We look for the share of P replaced by Si that brings the lattice parameter a of Nb3AsP2 (C2) to 4.7922 Å within 0.0010 Å, using PBE in VASP. The set of possible settings consists of 0, 8.33, 12.5 and 25 % and nothing in between.

The first run, at 8.33 %, gives 4.8027 Å.

This exceeds the target, and one point cannot tell the direction. A second run at 0 % gives 4.7926 Å.

With this run the target 4.7922 Å is met within the tolerance. The search is complete after two runs.